### A crystal with a chosen effective electron mass among crystals of space group Cm that contain oxygen

Among 14 crystals of space group Cm that contain oxygen, we search for an effective electron mass of 0.207 mₑ, with a tolerance of 0.030 mₑ. The effective electron mass is calculated for one candidate after another, with PBE in SIESTA.

The table below lists the band gap of each candidate. These values come from earlier calculations.

| candidate | band gap (eV) |
|---|---|
| Li3AlGaInO6 | 3.033 |
| HfIn2GeO7 | 2.179 |
| Rb2BrClO6 | 3.624 |
| MgCdO2 | 1.020 |
| KLiMoO4 | 3.758 |
| YAlO3 | 3.321 |
| MgZn5Al3GaO12 | 1.842 |
| MgZn5O6 | 1.227 |
| Na2BrClO6 | 3.363 |
| Y2SiGeO7 | 4.259 |
| Cs2BrClO6 | 3.707 |
| K2BrClO6 | 3.557 |
| In2SiGeO7 | 2.033 |
| Cs2NaLiH4O4 | 2.719 |

For crystals of space group Cm that contain oxygen, earlier results show that the band gap and the effective electron mass mostly rise together. So a larger band gap points to a larger effective electron mass. I chose candidates with this in mind. First we calculate Li3AlGaInO6. It gives 0.413 mₑ. This is too high. So we pick a crystal with a smaller band gap: Cs2NaLiH4O4, with 2.719 eV. It gives 0.501 mₑ. For Cs2NaLiH4O4, the result went the wrong way. The rule of thumb does not hold here. The band gap alone does not decide the result. The search goes on. Since the result is too high, we look for a smaller band gap. HfIn2GeO7 has 2.179 eV. Its result is 0.360 mₑ. From the last two results, a straight line suggests a band gap near 1.593 eV. We take MgZn5Al3GaO12, whose band gap is 1.842 eV. The result is 0.260 mₑ. That value is too high. We move to a smaller band gap and take MgZn5O6, whose band gap is 1.227 eV. The result is 0.195 mₑ. This is within the tolerance. So this crystal is the one, found after five runs.